## Searching crystals with the wurtzite structure for a chosen minimum direct gap

We look for a crystal among 12 crystals with the wurtzite structure whose minimum direct gap is 3.242 eV, within 0.100 eV. The minimum direct gap is calculated with HSE06, using VASP, for one candidate after the other. The structures used here come from an earlier relaxation with PBE, not with the method of the present calculations.

For every candidate, the mean atomic mass is already known. It is given in the following table.

| candidate | mean atomic mass (u) |
|---|---|
| MgO | 20.15 |
| HgS | 116.33 |
| PbS | 119.63 |
| AgCl | 71.66 |
| PbSe | 143.09 |
| AlSb | 74.37 |
| BeO | 12.51 |
| MgTe | 75.95 |
| BSb | 66.28 |
| BAs | 42.87 |
| BeTe | 68.31 |
| ZnS | 48.72 |

Among crystals with the wurtzite structure, earlier results suggest that the minimum direct gap is mostly smaller when the mean atomic mass is higher. The search makes use of this trend.

A first calculation for BeO gives 9.299 eV. That is too high. Moving to a higher mean atomic mass, we take PbS, whose mean atomic mass is 119.63 u. Its result is 2.052 eV. Drawing a straight line through the previous two points, the target should be near a mean atomic mass of 102.04 u. The nearest remaining candidate is HgS, at 116.33 u, which gives 0.409 eV. For HgS, the value moved away from the target, contrary to the rule of thumb. This shows that the mean atomic mass does not decide everything, and we continue. Since the result is below the target, we look for a lower mean atomic mass. BSb, at 66.28 u, gives 1.919 eV. The linear estimate from the last two results is a mean atomic mass of about 22.43 u. The closest remaining candidate is MgO, with 20.15 u, and it yields 5.006 eV. From a linear estimate, a mean atomic mass of about 46.51 u should hit the target. Of the remaining crystals, ZnS is closest at 48.72 u, and its result is 3.304 eV. This result meets the tolerance, so this crystal is the one we wanted.